Out of 12 germanium-doped crystals that contain carbon, which has a substitution energy of 1.2 eV, within 0.1 eV? I computed candidates one after another with PET-OMat-S in UPET 0.3.1.

Previous calculations provide the change in volume per atom for each candidate, listed below.

| candidate | crystal structure | defect | change in volume (%) |
|---|---|---|---|
| ZnCN2 | I-42d | Ge-doped, cell of 32 atoms | 4.721 |
| TiMo3C2N2 | P-3m1 | Ge-doped, cell of 32 atoms | 3.701 |
| TiNbAlC | P-6m2 | Ge-doped, cell of 32 atoms | −0.576 |
| ZrHfAl4C5 | R3m | Ge-doped, cell of 33 atoms | 0.021 |
| MnCN2 | R-3m | Ge-doped, cell of 32 atoms | 2.911 |
| ZrTiCN | R3m | Ge-doped, cell of 32 atoms | 3.820 |
| Si5PbC6 | Cm | Ge-doped, cell of 24 atoms | 1.153 |
| Ta2AlC | P6_3/mmc | Ge-doped, cell of 32 atoms | −0.222 |
| Ta2GaC | P6_3/mmc | Ge-doped, cell of 32 atoms | −0.154 |
| CdCN2 | R-3m | Ge-doped, cell of 64 atoms | 1.642 |
| Ti3Ta3Al2C4 | P3m1 | Ge-doped, cell of 48 atoms | −0.276 |
| VGaC2 | R3m | Ge-doped, cell of 28 atoms | 0.513 |

For germanium-doped crystals that contain carbon, previous calculations show change in volume per atom and substitution energy mostly rising together: a larger change in volume per atom, a higher substitution energy. The choice follows from that.

First candidate Ge-doped Ta2AlC, result 0.2 eV.

As the value fell short of the target, Ge-doped VGaC2, whose change in volume per atom is larger at 0.513 %, was calculated next and gave 1.2 eV.

It matches 1.2 eV, which ends the search after two runs.